The question here is which of 8 crystals with the zinc-blende structure has a Young's modulus of 33.43 GPa, within 2.00 GPa. The Young's modulus is calculated with r2SCAN+D3(BJ) in GPAW, one candidate at a time.

Earlier calculations give the volume per atom for every candidate, as shown in the following table.

<table>
<tr><th>candidate</th><th>volume per atom (Å³)</th></tr>
<tr><td>ZnSe</td><td>22.246</td></tr>
<tr><td>InP</td><td>25.363</td></tr>
<tr><td>ZnS</td><td>19.160</td></tr>
<tr><td>CdSe</td><td>28.277</td></tr>
<tr><td>BP</td><td>11.549</td></tr>
<tr><td>CdS</td><td>24.927</td></tr>
<tr><td>HgTe</td><td>34.938</td></tr>
<tr><td>HgSe</td><td>29.333</td></tr>
</table>

We rely on a trend seen in earlier results for crystals with the zinc-blende structure. Those with a larger volume per atom mostly have a lower Young's modulus.

We start with CdS. Its Young's modulus is 46.37 GPa. Since the result exceeds the target, the next choice is InP, whose volume per atom of 25.363 Å³ is larger. It yields 89.55 GPa. InP moves the result away from the target, against what its volume per atom would suggest. The search continues with this in mind. Since the result exceeds the target, the next choice is CdSe, whose volume per atom of 28.277 Å³ is larger. It yields 40.74 GPa. The last two results, joined by a straight line, suggest a volume per atom of about 28.713 Å³. Among those left, HgSe (29.333 Å³) is closest. The result is 34.42 GPa. This is the crystal we were looking for, and the search ends here.